We looked for a crystal among 12 crystals that contain cadmium whose volume per atom is 33.43 Å³, with a tolerance of 0.30 Å³. Each candidate was calculated in turn with PET-MAD-S 1.6+D3(BJ) in UPET.

We already have the mean atomic mass for all candidates. It is given in the following table.

\begin{tabular}{lr}
\hline
candidate & mean atomic mass (u) \\
\hline
Cd2TeSe (P3m1) & 107.85 \\
Zn2Cd3HgSe6 (P3m1) & 95.20 \\
Cd2TeSe (Pmn2\_1) & 107.85 \\
Cd3Hg2SeS4 (I-4m2) & 94.56 \\
ZnCdTeSe (Pm) & 96.09 \\
Al2CdS4 (I-4) & 42.09 \\
Cd3Br5Cl (Cm) & 85.80 \\
ZnCd2Cl6 (C2/m) & 55.88 \\
ZnCd3S4 (P-43m) & 66.36 \\
CdPbSe2 (P3m1) & 119.39 \\
CdCl2 (P-4m2) & 61.10 \\
ZnCd2Cl6 (P-3m1) & 55.88 \\
\hline
\end{tabular}

For crystals that contain cadmium, a higher mean atomic mass usually goes along with a larger volume per atom, based on earlier results. This helped us choose the next candidate.

For Cd2TeSe (Pmn2_1), our first candidate, we get a volume per atom of 31.34 Å³. The value is below the target, so we picked CdPbSe2, which has a higher mean atomic mass (119.39 u). Its result is 33.28 Å³. This matches 33.43 Å³ within the tolerance, so the search is over.